Sought is the strain along [1-100] under uniaxial stress at which Ti2O3 (R-3c) has a Sommerfeld coefficient of 1.03 mJ/(K²·mol of atoms), within 0.03 mJ/(K²·mol of atoms). Calculations with PBEsol+DMFT in w2dynamics 1.1.5 on the bands of Quantum ESPRESSO 7.5 are used. The crystal structures were relaxed with r2SCAN before these calculations. The DMFT results are for the paramagnetic state at 600 K. Results can be obtained at -1.5, 0, +1.5 and +3 % and at no intermediate or additional settings.

The calculation at 0 % yields 1.47 mJ/(K²·mol of atoms).

The value is too high. To find which way to go, a run at -1.5 % is made, giving 1.72 mJ/(K²·mol of atoms).

Linear estimation from the last two runs gives about +2.6 %. The run is made at +3 %, the closest available, with the result 1.02 mJ/(K²·mol of atoms).

This is within the tolerance, and the search ends.